Search among crystals of space group R3m for a given density

Which of 12 crystals of space group R3m has a density of 6.384 g/cm³, within 0.100 g/cm³? Candidates are calculated one at a time with PBE+D3(BJ) in VASP. Each candidate is listed with its known mean atomic mass:

```
candidate   mean atomic mass (u)
PdPtAsI                   125.83
AlCuAsBr                   61.34
TaMo2SbO11                 44.71
Nb2TeSeS2                  76.08
GaBPN                      31.38
Bi3SbS6                    94.11
GaInSe2                    85.62
GePbP2                     85.44
AgBiAsI                   129.67
AlGaTeSe2                  76.45
ScBi2SbS6                  77.70
ScBiTeSe2                 107.90
```

In earlier results on crystals of space group R3m, mean atomic masses and densities mostly rise together, a higher mean atomic mass going with a higher density. The search relies on this.

1. The search starts with AlCuAsBr, whose density comes out as 4.892 g/cm³.
2. Since the value is too low, the next candidate is Bi3SbS6, whose mean atomic mass is higher (94.11 u). Result: 6.254 g/cm³.
3. The linear estimate from the last two results is a mean atomic mass of about 97.24 u. The closest candidate left is ScBiTeSe2, at 107.90 u, which gives 6.576 g/cm³.

After three runs, the search stops with no crystal found. The results and the guiding rule place the required mean atomic mass between 94.11 u and 107.90 u. None of the remaining candidates lies there, and the nearest value obtained is 6.254 g/cm³, for Bi3SbS6.